To find where the volume per atom of W2MoSi6 (C222) comes to 13.35 Å³, within 0.04 Å³, we vary the biaxial strain in the (001) plane and calculate each setting with RPBE in VASP 6.6.1. Each candidate setting must come from this list: -2, -1, 0, +1 and +2 %.

We start at 0 % and obtain 13.70 Å³. So far the result is too high, and physics points the way: stretching a crystal usually gives it more volume. The search therefore tries -2 % and obtains 13.34 Å³. This result lies close enough to the target of 13.35 Å³, and the search ends after two runs. If we interpolate between the runs, the setting for exactly 13.35 Å³ is about -1.94 %.